From 10 crystals of space group Pmm2 that contain copper, a crystal with a minimum optical phonon frequency of 118.34 cm⁻¹, within 2.00 cm⁻¹, is to be found. Candidates are calculated singly with PET-OMat-S in UPET. Values of bulk modulus already calculated for the candidates are collected in the following table.

| candidate | bulk modulus (GPa) |
|---|---|
| CuAuSb | 91.25 |
| HfTiCuSb3 | 90.91 |
| Cu3AsP | 85.62 |
| TiAlCu6 | 138.36 |
| Co2NiCu | 189.45 |
| Cu4Ag3Pt | 126.86 |
| Cu3BiP | 64.85 |
| Al2Cu3Ag3 | 109.17 |
| Cu3SbP | 77.36 |
| Al8Co3Cu3Rh2 | 150.23 |

Earlier results for crystals of space group Pmm2 that contain copper show that those with a higher bulk modulus mostly have a higher minimum optical phonon frequency. This is used to guide the choice of candidates. A minimum optical phonon frequency of 90.93 cm⁻¹ is obtained for Al8Co3Cu3Rh2, the first candidate. The result is too low. Co2NiCu, whose bulk modulus is higher at 189.45 GPa, follows and gives 117.51 cm⁻¹. The search among the crystals ends here, since this one fulfils the condition.